Finding the strain along [110] under uniaxial stress that gives ZrPtGe (half-Heusler) a chosen band gap

This example asks at which strain along [110] under uniaxial stress the band gap of ZrPtGe (half-Heusler) equals 1.097 eV, to within 0.010 eV. We answer it by calculations in Quantum ESPRESSO with PBEsol. Calculations are available only at the following settings: -3, -2, -1 and 0 %.

Our starting point is 0 %, which gives 1.246 eV. Since the first run already sat at one end of the range of settings and its value was too high, the remaining candidates all lie on one side of it. Of these, -1 % comes next, and it gives 1.177 eV.

If we draw a straight line through the last two results, it meets the target near -2.2 %. We run at -2 %, the closest setting available, and obtain 1.102 eV. The search therefore ends after three runs, since the result is within the tolerance.